The minimum optical phonon frequency is to be calculated, candidate by candidate, for 10 crystals that contain aluminium until one matches 110.4 cm⁻¹ within 3.0 cm⁻¹. All runs use PBEsol+D3(BJ) in SIESTA.

Known values of mean atomic mass for the candidates are as follows.

| candidate | structure | mean atomic mass (u) |
|---|---|---|
| Al2SbAs | R3m | 62.66 |
| Al5As2P3 | I-4m2 | 37.77 |
| AlGaPN | R3m | 35.42 |
| AlInSbP | Pmm2 | 73.63 |
| AlInSbAs | P-4m2 | 84.62 |
| GaAlSb2 | P-4m2 | 85.06 |
| Al2GaN3 | I-4m2 | 27.62 |
| AlHgAsSe | R3m | 95.37 |
| Al2AsP | R3m | 39.96 |
| AlInSbP | P-4m2 | 73.63 |

The choice of the next candidate follows a trend seen in earlier results for crystals that contain aluminium: a higher mean atomic mass mostly accompanies a lower minimum optical phonon frequency.

Starting with Al2GaN3, we obtain a minimum optical phonon frequency of 208.1 cm⁻¹. Too high: the next candidate needs a higher mean atomic mass. AlInSbP (P-4m2), at 73.63 u, yields 42.8 cm⁻¹. A straight line through the last two results puts the target at a mean atomic mass of about 54.81 u. Of the remaining candidates, Al2SbAs comes nearest (62.66 u) and gives 53.1 cm⁻¹. Since the value lies below the target, we choose AlGaPN, a crystal with a lower mean atomic mass (35.42 u). It returns 112.0 cm⁻¹. This crystal meets the target of 110.4 cm⁻¹ within the tolerance, so the search stops here.